## Dependence of the band gap of ZrHfCl8 (P2) on share of Cl replaced by Br

For ZrHfCl8 (P2), we seek the share of Cl replaced by Br at which the band gap comes to 3.15 eV within 0.01 eV, using r2SCAN calculations in Quantum ESPRESSO. Before these calculations, the geometries were relaxed with PBE+D3(BJ). Calculations are available only at 0, 25, 50, 87.5 and 100 %, so the answer must be chosen from these settings.

At 0 %, the starting point, the result is 4.05 eV. The value from the first run, made at a limiting setting, exceeds the target. The search therefore continues on the only side left, where 25 % gives 3.57 eV. A straight line through the two latest results gives about 47 % for the target. The nearest available setting, 50 %, yields 3.25 eV. Moving on in the same direction to 87.5 % gives 3.15 eV, since the previous step had not gone far enough. With this result inside the tolerance, the search stops.